For GaIn3O6 (R3), the share of In replaced by Al is varied until the density reaches 6.27 g/cm³ within 0.10 g/cm³. All runs use SevenNet-l3i5 in SevenNet 0.13.0. Only the settings 0, 33.3, 66.7 and 100 % are supported for runs.

The first run, at 66.7 %, gives 5.55 g/cm³.

With one result too low and no direction known, the next run goes to 33.3 %. It gives 6.23 g/cm³. This is within the tolerance of the target, and the search ends after two runs.